The task is to find, among 12 crystals of three elements, one with a maximum zone-centre phonon frequency without LO shift of 162.88 cm⁻¹ ± 20.00 cm⁻¹. The candidates are calculated one after another with PET-OMat-S in UPET. Values of bulk modulus, known from earlier calculations, are as follows for each candidate.

| candidate | structure | bulk modulus (GPa) |
|---|---|---|
| Ta3Cr3Ga2 | Pmm2 | 174 |
| Zr2TaP3 | I4/mmm | 148 |
| Ta5CrC6 | C2/m | 306 |
| Mn2HgS3 | Imm2 | 55 |
| InAuSb2 | R3m | 43 |
| TaNb4P5 | C2/m | 161 |
| MgZrHg6 | P-6m2 | 59 |
| TaAl2Ag | I4/mmm | 122 |
| In2Ni3Ag3 | Pm | 109 |
| In2SeN | R-3m | 87 |
| Sc3AlN4 | Pmmm | 205 |
| Li6Si2B | P-62m | 50 |

Earlier results for crystals of three elements show that those with a higher bulk modulus mostly have a higher maximum zone-centre phonon frequency without LO shift. This guides the choice of candidates. We start with Ta3Cr3Ga2, which gives 263.43 cm⁻¹. Since the value exceeds the target, we turn to a crystal with a lower bulk modulus, TaAl2Ag (122 GPa). Its result is 277.18 cm⁻¹. The result for TaAl2Ag does not follow the rule of thumb, since it is further from the target. The bulk modulus is only part of the picture, and the search goes on. A candidate with a lower bulk modulus should bring the value down. The next one is MgZrHg6, whose bulk modulus is 59 GPa, and it gives 173.03 cm⁻¹. Since this value is within the tolerance of the target, the crystal is the one sought, found after three runs.